**Longitudinal speed of sound across crystals of four elements: searching for a target value**

To find which of 13 crystals of four elements has a longitudinal speed of sound of 8.204 km/s within 0.200 km/s, I calculated the longitudinal speed of sound for one candidate at a time with MACE-MPA-0 in MACE 0.3.16.

For each candidate, the mean nearest-neighbour distance is known from earlier work. The table lists them.

```
candidate,structure,mean nearest-neighbour distance (Å)
AlRuBi2O6,R-3,2.0441
Zn2Cd2TeS3,P3m1,2.4708
Y2Si3N4O3,P-42_1m,1.8056
Ba2TiNbO6,Fm-3m,2.2102
YAlAsN,P3m1,2.1440
ScAlGa2O6,R-3,1.9388
V2SiSnO8,Imm2,1.8648
Co2NiCu3Ir2,P1,2.5069
TiPtRu2Si4,Pm,2.4317
YSc3In2N6,Cm,2.2470
MnCo3Si3Pb,R3,2.3551
Al3GaSb2As2,Amm2,2.5458
BeCoNiGe,F-43m,2.3866
```

Looking at earlier results for crystals of four elements, the ones with a larger mean nearest-neighbour distance mostly show a lower longitudinal speed of sound, so the mean nearest-neighbour distance serves as a guide in the choice.

For Co2NiCu3Ir2, the first one tried, the longitudinal speed of sound is 4.889 km/s.

The result is below the target, so I moved to a crystal with a smaller mean nearest-neighbour distance, namely ScAlGa2O6 (1.9388 Å). That gives 7.646 km/s.

Drawing a straight line through the last two points, the target sits near a mean nearest-neighbour distance of 1.8238 Å. The closest remaining crystal is Y2Si3N4O3, at 1.8056 Å, which gives 8.305 km/s.

So this crystal is the one, found after three runs.